Question: at which strain along [001] under uniaxial stress does the volume per atom of Sc2O3 (C2/m) reach 12.17 Å³, within 0.01 Å³? We answer this with rigid-ion Morse calculations in LAMMPS 22 Jul 2025. Runs are only possible at -3.6, -2.4, -1.2 and 0 %.

We start at −3.6 %. The result is 12.07 Å³. So far the result is too low. From physics, stretching a crystal usually gives it more volume. The next setting is chosen on the side this points to. −2.4 % gives 12.09 Å³.

We moved in the right direction but fell short. So we go on to 0 %. The result is 12.19 Å³. The target lies between the results at −2.4 % and 0 %. So the next run is at −1.2 %, between them. It gives 12.13 Å³. None of the available settings hits the target of 12.17 Å³. It sits between the results for the adjacent settings −1.2 % and 0 %. Both are outside the tolerance. Of the two, 0 % is closer, with 12.19 Å³. Linear interpolation reaches the target at about −0.4 %.